### Determination of the biaxial strain in the (100) plane that gives FeAs (Pnma) a specified strain normal to the plane

For FeAs (Pnma), the biaxial strain in the (100) plane is sought at which the strain normal to the plane equals 0.57 % within a tolerance of 0.10 %. The strain normal to the plane is calculated with PBEsol using VASP. Calculations are available only at -1.5, -0.75, +0.75 and +1.5 %.

Initially, a run is made at +0.75 %. It returns -0.59 %. Because a crystal that is stretched in a plane usually gets thinner across it, a value that is too low points to -1.5 % as the next setting. This run gives 1.25 %. A straight line through the last two runs reaches the target at about -0.67 %. The nearest available setting lies at -0.75 %, where the result is 0.61 %. This lies within the tolerance, and no further runs are required.

For reference, all runs are collected in the table below in chronological order.

```json
[
  {"strain (%)": 0.75, "normal strain (%)": -0.59},
  {"strain (%)": -1.5, "normal strain (%)": 1.25},
  {"strain (%)": -0.75, "normal strain (%)": 0.61}
]
```